Which pressure brings the shortest interatomic distance of Na2CO3 (P6_3/mmc) to 1.291 Å, within 0.002 Å? PBE calculations in the unnamed plane-wave code give the answer. Runs are possible only at -2, -1, 0, 3, 7, 15, 30, 50, 75 and 100 GPa.

At 0 GPa, the first run gives 1.296 Å. The current result is too high. This points to 7 GPa, because pressure usually brings the atoms closer together, and the run at 7 GPa gives 1.287 Å. A straight line through the last two runs reaches the target at about 3.9 GPa. The nearest available setting, 3 GPa, gives 1.292 Å. That is close enough to the target of 1.291 Å, and the search stops after three runs.

All runs described above, in the order they were made:

```
pressure (GPa),shortest distance (Å)
0,1.296
7,1.287
3,1.292
```